# Tuning the density of Al2GaN3 (P-3m1) by biaxial strain in the (0001) plane

For Al2GaN3 (P-3m1), the biaxial strain in the (0001) plane is sought at which the density equals 5.00 g/cm³ to within 0.01 g/cm³. The runs are done with SevenNet-l3i5 in SevenNet. The available settings are limited to -1.2, 0, +1.2 and +2.4 %.

The search starts at 0 %, which gives 5.19 g/cm³. It is known that stretching a crystal usually lowers its density. The value so far being too high, +2.4 % was chosen next and gave 4.99 g/cm³. The target of 5.00 g/cm³ is met within the tolerance, and the search is complete.